The task is to identify which of 13 crystals of space group P6_3mc has a band gap of 7.84 eV within 0.20 eV. Candidates are calculated one after another with LDA, using the unnamed plane-wave code.

The table below summarizes the mean atomic mass of each candidate, which does not need to be calculated.

```
candidate,mean atomic mass (u)
MgO,20.2
LaN,76.5
MgS,28.2
LiBH4,3.6
CdI2,122.1
SnS2,60.9
AlPO4,20.3
ZnS,48.7
SiGe,50.4
LiF,13.0
LiGeN,31.2
LiBr,43.4
PbI2,153.7
```

The choice of the next candidate was guided by earlier results for crystals of space group P6_3mc, according to which the band gap mostly falls as the mean atomic mass rises. The first candidate is MgS, for which a band gap of 3.35 eV is obtained. This result is too low, so a crystal with a lower mean atomic mass is taken next: LiF, with a mean atomic mass of 13.0 u. It gives 7.83 eV. This is within the tolerance of the target, 7.84 eV, and this crystal is therefore identified as the one sought. The search ended after two runs.